For WTe2 (Pmn2_1), the strain along [010] under uniaxial stress is varied until the density comes to 9.862 g/cm³ within 0.003 g/cm³, with each run calculated by PBE+D3(BJ) in VASP 6.6.1. We can run the calculations at -2, -1, 0, +1 and +2 %, and at no other settings.

The search begins at 0 %, which gives 9.828 g/cm³. So far the result is too low. It is known that stretching a crystal usually lowers its density. Following this, the search moves to -1 % and obtains 9.855 g/cm³.

Since the value moved the right way but fell short, -2 % is tried next, with a result of 9.872 g/cm³. The search ends without a setting that meets the tolerance. Results for the neighbouring settings -2 % and -1 % bracket 9.862 g/cm³, yet both miss it. Closest is -1 %, with 9.855 g/cm³, and linear interpolation places the target near -1.4 %.